Sought: one of 14 crystals that contain ruthenium with a density of states near the Fermi level of 0.84 states/eV per atom, within 0.03 states/eV per atom. Candidates are calculated one at a time with TPSS in VASP 6.6.1. Structures were relaxed beforehand with r2SCAN.

The candidates and their known mean atomic mass are as follows.

| candidate | structure | mean atomic mass (u) |
|---|---|---|
| ZrRu3Si2Ge2 | Pm | 74.48 |
| RuWN | P4/nmm | 99.64 |
| NaLaRu2O6 | Imm2 | 46.00 |
| RuMo | P-3m1 | 98.51 |
| Ni2Ru2SiGe3 | Pm | 70.69 |
| TaRu | R-3m | 141.01 |
| TaNb2Ru2W | P4mm | 125.46 |
| RuO2 | rutile | 44.36 |
| ZrRuSi | P-62m | 73.46 |
| IrRuO4 | Cmmm | 59.55 |
| TiNbRu2 | P4/mmm | 85.73 |
| CoNiRuSi6 | I4mm | 43.02 |
| AlRuBi2O6 | R-3 | 64.20 |
| HfRu2N3 | P-3m1 | 70.44 |

Among crystals that contain ruthenium, those with a higher mean atomic mass have mostly had a higher density of states near the Fermi level in earlier results, and the search uses this. IrRuO4 is calculated first and gives 0.45 states/eV per atom. The value falls short of the target, so the next candidate has a higher mean atomic mass. RuWN, at 99.64 u, gives 0.70 states/eV per atom. Drawing a straight line through the two most recent results points to a mean atomic mass of roughly 122.09 u. Among the candidates left, TaNb2Ru2W lies closest, at 125.46 u, and its calculation returned 0.83 states/eV per atom. This meets the target within the tolerance, so the search ends here with this crystal.